Picking out one of the crystals of two elements by its elastic constant C12

The question is which of 14 crystals of two elements has an elastic constant C12 of 127 GPa, within 6 GPa. The elastic constant C12 is calculated for one candidate at a time with optB86b-vdW in VASP. The candidates and their mean nearest-neighbour distances, as obtained in earlier calculations, are as follows:

| candidate | mean nearest-neighbour distance (Å) |
|---|---|
| Rh2Sb (antifluorite) | 2.6001 |
| ScSi3 (Cu3Au type) | 2.8019 |
| ThSn3 (Cu3Au type) | 3.3433 |
| GaAs (zinc blende) | 2.4706 |
| ScN (rock salt) | 2.2462 |
| MgO (wurtzite) | 1.9799 |
| InSb (zinc blende) | 2.8480 |
| SiC (zinc blende) | 1.8939 |
| MnCo (CsCl type) | 2.4473 |
| HfGe (rock salt) | 2.7086 |
| FePd (CsCl type) | 2.6152 |
| YP (rock salt) | 2.8201 |
| TaC (zinc blende) | 2.0865 |
| AlN (rock salt) | 2.0283 |

The choice of candidates is guided by earlier results for crystals of two elements, in which a larger mean nearest-neighbour distance has mostly gone together with a lower elastic constant C12.

For the first candidate, MgO, the calculated elastic constant C12 is 101 GPa.

The value falls short, so the next choice is SiC, whose mean nearest-neighbour distance of 1.8939 Å is smaller. Its result is 130 GPa.

Since this meets the target value 127 GPa, the search is finished.